Goal: find the pressure at which Si2GeSn3O12 (P2) has an effective electron mass of 0.39 mₑ (±0.01 mₑ). All runs used PBE in SIESTA 5.4.2. Runs are only available at 0, 2.5, 5 and 10 GPa.

A first run at 10 GPa gives 0.33 mₑ. Since the starting run used an extreme setting and fell short, everything left lies on one side of it. 5 GPa is next and gives 0.37 mₑ. The last two runs, joined by a straight line, put the target near 2.5 GPa. The closest available, 2.5 GPa, gives 0.40 mₑ. That meets the target of 0.39 mₑ within the tolerance, so no further runs are needed.